For Se2C (Pnma), which pressure brings the lattice parameter c to 5.480 Å, give or take 0.040 Å? We find out by running HSE06+D3 in VASP 6.6.1. Only the settings 0, 2, 4 and 8 GPa can actually be computed here.

Starting at 0 GPa, we obtain 6.049 Å. So far the result is too high. We know that pressure usually shortens the lattice parameters. That points us to 4 GPa, and this run gives 5.455 Å. That meets the target, so we stop after two runs.